**The biaxial strain in the (001) plane at which ScAlN2 (I4_1/amd) attains a given density**

For ScAlN2 (I4_1/amd), the aim is a density of 4.171 g/cm³, within 0.009 g/cm³, by adjusting the biaxial strain in the (001) plane. Each run is calculated with PBEsol in VASP 6.6.1. Calculations are available only at -0.8, 0, +0.8 and +1.6 %.

At 0 %, the first run yields 4.191 g/cm³.

It is known that stretching a crystal usually lowers its density. As the current value is too high, the next run uses +1.6 % and gives 4.098 g/cm³.

The target lies between the results at 0 % and +1.6 %, so the next run is at +0.8 %, between them. It gives 4.144 g/cm³.

The target of 4.171 g/cm³ lies between the results for the neighbouring settings 0 % and +0.8 %, yet neither comes within the tolerance. The closer is 0 %, with 4.191 g/cm³, and a straight line between the two results reaches the target at about +0.34 %.